At which biaxial strain in the (0001) plane does the maximum zone-centre phonon frequency without LO shift of MgZnSe2 (P3m1) come to 306.01 cm⁻¹, within 0.70 cm⁻¹? We answer this with calculations using PBEsol+D3(BJ) in SIESTA 5.4.2. The setup permits runs at -1.6, -0.8, 0, +0.8 and +1.6 %. No intermediate or further settings enter the calculation.

We begin with a run at 0 %. It gives 313.10 cm⁻¹. We are above the target and do not yet know the direction, so we probe +0.8 %. The result is 309.90 cm⁻¹. From a linear estimate through the last two points, the target lies at about +1.77 %. At the nearest setting, +1.6 %, we find 305.84 cm⁻¹. The result meets the target of 306.01 cm⁻¹ within the tolerance, so the search stops here.

Below we list the runs described so far, one row per run, in order of execution.

| strain (%) | max. phonon at Γ, no LO shift (cm⁻¹) |
|---|---|
| 0 | 313.10 |
| 0.8 | 309.90 |
| 1.6 | 305.84 |